**The biaxial strain in the (0001) plane at which SrCa2As2 (P-3m1) reaches a target static permittivity**

The aim is to find the biaxial strain in the (0001) plane at which the static permittivity of SrCa2As2 (P-3m1) reaches 15.0, to within 0.1. This is determined from calculations with PBEsol in the unnamed code. Results can only be obtained for -2.4, -1.2, 0, +1.2 and +2.4 %.

A first run at 0 % yields 14.6. The value is below the target. One run alone does not indicate the direction, so a second is made at -1.2 %, giving 14.3. On a linear estimate from the two latest runs, the target lies near +1.6 %. The nearest setting is +1.2 %, giving 15.0. The target is met at +1.2 %, where the value is 15.0. The search took three runs.